Among 9 crystals of space group P-6m2 that contain carbon, which one has an elastic constant C11 of 229.2 GPa, to within 10.0 GPa? Candidates are calculated one after the other with SevenNet-l3i5 in SevenNet. Earlier calculations provide the volume per atom for every candidate, as summarised in the following table.

| candidate | volume per atom (Å³) |
|---|---|
| BaNa4CS | 25.529 |
| Ca3TiBi2C | 25.887 |
| Ta2Mo3C5 | 10.788 |
| VWC2 | 11.408 |
| NbAlMoC | 14.275 |
| ZnCr4SnC2 | 12.016 |
| SrLi4CS | 17.871 |
| Ba2Sc2As2C | 26.878 |
| Mo2SiC | 12.728 |

For crystals of space group P-6m2 that contain carbon, previous results indicate that the elastic constant C11 is mostly lower where the volume per atom is larger. The next candidate is chosen on this basis. The first candidate is Ba2Sc2As2C, whose elastic constant C11 comes out as 71.9 GPa. Since the result falls short of the target, the next candidate should have a smaller volume per atom. SrLi4CS, at 17.871 Å³, is selected and yields 13.0 GPa. The result for SrLi4CS moved away from the target, contrary to the rule of thumb, which shows that the volume per atom is not the only factor. The search continues. As the result is too low, a candidate with a smaller volume per atom is taken next. For Ta2Mo3C5 (10.788 Å³), the calculation gives 469.7 GPa. On a linear estimate from the last two results, the target corresponds to a volume per atom of about 14.518 Å³. The candidate nearest to this is NbAlMoC, at 14.275 Å³, and the calculation gives 226.5 GPa. With this result the search is complete after four runs. The crystal matches 229.2 GPa within the tolerance.